## Search over biaxial strain in the plane normal to [001] for the width of the top valence band of BN (wurtzite)

At which biaxial strain in the plane normal to [001] does BN (wurtzite) have a width of the top valence band of 5.67 eV? Tolerance 0.01 eV. Runs use LDA in the unnamed plane-wave code. Settings are limited to -3, -2.4, -1.8, -1.2, -0.6 and 0 %. Other values cannot be run.

Started at -1.8 %. Result: 5.73 eV. Too high. Probe at -3 % to find the direction. It gives 5.85 eV. By a straight line through the last two points, the target lies at about -1.20 %. The run at -1.2 %, the closest setting available, gives 5.67 eV. That is within the tolerance. We stop here.